Here we search for a work function of 5.115 eV, within 0.080 eV, among 12 films with (110) faces that contain iridium. Candidates are calculated one at a time with PBEsol in Quantum ESPRESSO 7.5. From earlier calculations we already know the mean nearest-neighbour distance of every candidate. Here they are:

```
candidate,crystal structure,film,mean nearest-neighbour distance (Å)
NiIrSi2(110),Pmm2,8.9 Å,2.33
Al3Pt2Ir5(110),–,"11 Å, Pt at the surface",2.54
Al5Ni2IrRu2(110),P4mm,4.2 Å,2.50
CaHfZnIr(110),F-43m,7.0 Å,2.73
IrSn2(110),fluorite,4.5 Å,2.67
AlIr(110),CsCl type,14.8 Å,2.54
Co2AgIr(110),Pmmm,4.3 Å,2.49
Nb2RhIr(110),–,"8 Å, Ir at the surface",2.73
Al3Ir5W2(110),–,"11 Å, W at the surface",2.58
Zr2Al3Ir5(110),–,"11 Å, Zr at the surface",2.58
YIr(110),CsCl type,14.3 Å,2.88
IrMoO5(110),Amm2,6.8 Å,1.79
```

Earlier results for films with (110) faces that contain iridium show that those with a larger mean nearest-neighbour distance mostly have a smaller work function. We use this to guide the choice.

Our first run is for YIr(110), which gives 3.800 eV.

The result is below the target. We therefore pick a crystal with a smaller mean nearest-neighbour distance, Co2AgIr(110) (2.49 Å), and get 5.092 eV.

That meets the target of 5.115 eV within the tolerance, so this is the crystal we wanted.